At which shear strain between [001] and [110] does Ir (fcc) have a Fermi velocity of 8.01 ×10⁵ m/s? A deviation of up to 0.01 ×10⁵ m/s is accepted. The search uses PBEsol calculations run in GPAW. Runs are possible only at the following settings: 0, +1.8, +3.6 and +5.4 %.

Run 1: +1.8 %. Result: 7.97 ×10⁵ m/s. The result lies below the target. The direction of change is not yet known. A second run follows at +5.4 %. It gives 7.80 ×10⁵ m/s. The result moved away from the target. So the search turns to 0 %, on the other side. It gives 8.01 ×10⁵ m/s. The tolerance is met. The search concludes with three runs in total.